### The biaxial strain in the (001) plane needed for a set density of BaSn2PbO6 (Amm2)

At which biaxial strain in the (001) plane does the density of BaSn2PbO6 (Amm2) reach 8.161 g/cm³, within 0.010 g/cm³? Answered by PET-OMAD-S+D3(BJ) calculations in UPET 0.3.1. Only -1, -0.5, 0, +0.5 and +1 % are available as settings.

The first setting, 0 %, gives 8.264 g/cm³. Because stretching a crystal usually lowers its density and the current value is too high, +0.5 % is tried next. It gives 8.210 g/cm³. The last two points, joined by a straight line, give about +0.95 %. Closest available is +1 %, giving 8.156 g/cm³. That meets the target of 8.161 g/cm³ within tolerance after three runs. Search complete.